### Searching crystals of three elements for a target minimum direct gap

The question is which of 11 crystals of three elements has a minimum direct gap of 5.077 eV, within 0.200 eV. The minimum direct gap is calculated with B3LYP in VASP, one candidate at a time. Geometries come from a separate, earlier relaxation with PBE. The table gives the known mean atomic mass of every candidate.

```
candidate,structure,mean atomic mass (u)
YInO3,R32,50.3
YGaO3,R32,41.3
GaIn3P4,P-43m,67.3
NaAuTe,P6_3/mmc,115.9
BaTiO3,P4mm,46.6
Ba3WS6,Fm-3m,78.8
TiSiO4,P-6m2,23.3
YAlO3,R32,32.8
PbTiO3,cubic perovskite,60.6
Hf3TiO8,I-42m,59.3
LaNbO4,P-4m2,49.3
```

The choice is guided by earlier results for crystals of three elements: in these, a higher mean atomic mass mostly comes with a smaller minimum direct gap. BaTiO3 comes first and gives 4.060 eV. This is too low, so a crystal with a lower mean atomic mass is next: YAlO3, with 32.8 u. It gives 6.329 eV. A linear estimate from the last two results places the target near a mean atomic mass of 40.4 u. The closest remaining candidate is YGaO3 (41.3 u), which yields 5.178 eV. This crystal meets the target of 5.077 eV, so the search ends after three runs.